## BeO (zinc blende): adjusting the biaxial strain in the (110) plane to reach a given density

In this exercise we ask at which biaxial strain in the (110) plane the density of BeO (zinc blende) reaches 3.00 g/cm³, within 0.01 g/cm³. We answer the question with MS2 calculations in VASP. The calculations in this exercise can only be run at the following settings: -1, 0, +1 and +2 %.

The first calculation, at 0 %, yields 3.05 g/cm³. Our current result is too high, and we know that stretching a crystal usually lowers its density. This tells us which side of the range to search, and the next run, with +1 %, gives 3.00 g/cm³. This lies within the tolerance of the target, so the search ends here.